This entry tracks a search for the pressure that brings the mean nearest-neighbour distance of Cu2O (Pn-3m) to 1.8371 Å, within 0.0020 Å, using PBE calculations in Quantum ESPRESSO. Calculations are available only at the following settings: 0, 2.5, 5 and 7.5 GPa.

The first run, at 0 GPa, gives 1.8601 Å. The value so far is too high. Since pressure usually brings the atoms closer together, the next setting to try is 5 GPa, which gives 1.8377 Å. The search is finished: the result lies within the tolerance, reached in two runs.